The goal is a density of 3.300 g/cm³ for Li2MnF6 (P-3m1), with a tolerance of 0.009 g/cm³. We vary the biaxial strain in the (0001) plane and calculate each case with PBEsol in VASP 6.6.1. Not every setting can be computed. The runs are limited to -2, -1, 0, +1 and +2 %.

The search begins at +2 %, and this run gives 3.233 g/cm³. Here the result is too low. Since stretching a crystal usually lowers its density, we can tell where to look rather than guess. The next run uses 0 %, and it yields 3.326 g/cm³. From the last two points, a straight line predicts the target at roughly +0.6 %. At +1 %, the nearest available setting, we get 3.280 g/cm³. The settings 0 % and +1 % are neighbours, and the target of 3.300 g/cm³ lies between their results. Neither result is within the tolerance, though. The closest is +1 %, with 3.280 g/cm³. A straight line between the two results reaches the target at about +0.6 %.